For SnPbBr4 (single layer), the lattice parameter a should come to 4.33 Å, within 0.01 Å, and the task is to find the share of Br replaced by I that does this. Calculations are made with PBEsol in SIESTA 5.4.2. The setup allows runs at 0, 50, 87.5 and 100 %, with no settings in between or beyond these.

At 100 % the result is 4.51 Å.

The starting point was the extreme setting, and the value it produced was too high. Because no setting lies further out, the remaining candidates are all on one side. Running 50 % gives 4.42 Å.

The last step went the right way but not far enough, so the next run is at 0 %. It gives 4.34 Å.

The result is within the tolerance, so no further runs are needed. The search took three runs in total.

The runs described so far are listed below in the order in which they were done.

```
share replaced (%)  a (Å)
100                  4.51
50                   4.42
0                    4.34
```